## Locating a target Young's modulus within a set of crystals that contain sulfur

We sought which of 10 crystals that contain sulfur has a Young's modulus of 120.38 GPa, within 2.00 GPa, calculating the Young's modulus one candidate at a time with PBEsol in SIESTA.

The volume per atom of each candidate is known from earlier calculations and is listed in the following table.

```
candidate,structure,volume per atom (Å³)
Cd8Te4Se3S,P3m1,30.257
Ge2SeS,R-3m,20.886
La4Se3S,Pm-3m,27.017
Y4MgZnS8,F-43m,23.541
KNbS3,Amm2,23.219
Cd3PbS4,Pm-3m,21.399
MgCd2SeS2,P3m1,25.454
MgCdS2,P3m1,23.964
Cd4SeS3,P3m1,25.753
Zn2SeS,P3m1,21.361
```

Since earlier results for crystals that contain sulfur show that a larger volume per atom mostly goes with a lower Young's modulus, the candidates are chosen with this in mind. Calculated first, MgCd2SeS2 has a Young's modulus of 43.49 GPa. As the result is too low, Ge2SeS was taken next because of its smaller volume per atom, 20.886 Å³, and it gives 119.48 GPa. Since this lies within the tolerance, this crystal is the one that was looked for, and two runs were needed in all.